Using r2SCAN in the unnamed code, we calculate the net spin moment per atom of 8 crystals that contain tin one at a time until one reaches 0.240 μB, within 0.030 μB.

The table lists the mean nearest-neighbour distance of every candidate, taken from earlier calculations.

<table>
<tr><th>candidate</th><th>mean nearest-neighbour distance (Å)</th></tr>
<tr><td>TiMnCo4Sn2 (P4/nmm)</td><td>2.59</td></tr>
<tr><td>V6AlSn (Pm-3)</td><td>2.38</td></tr>
<tr><td>HfVSn2O8 (Immm)</td><td>1.99</td></tr>
<tr><td>MnCuAgSnSe4 (I-4)</td><td>2.48</td></tr>
<tr><td>Fe3Mo3Sn2 (P-6m2)</td><td>2.62</td></tr>
<tr><td>NiCu2SnS4 (I-4)</td><td>2.28</td></tr>
<tr><td>ZnCuSn2O6 (R3)</td><td>2.04</td></tr>
<tr><td>Ti3Sn (Fm-3m)</td><td>2.86</td></tr>
</table>

Among crystals that contain tin, a larger mean nearest-neighbour distance mostly goes with a larger net spin moment per atom, according to earlier results. This guides our next pick.

Our first choice, ZnCuSn2O6, yields 0.100 μB. The result falls short, so we pick V6AlSn, whose mean nearest-neighbour distance is larger at 2.38 Å. We obtain 0.326 μB. A linear estimate from the last two results points to a mean nearest-neighbour distance of about 2.25 Å. We take NiCu2SnS4, at 2.28 Å the closest remaining candidate, and obtain 0.236 μB. This is the crystal we are looking for, so the search stops here.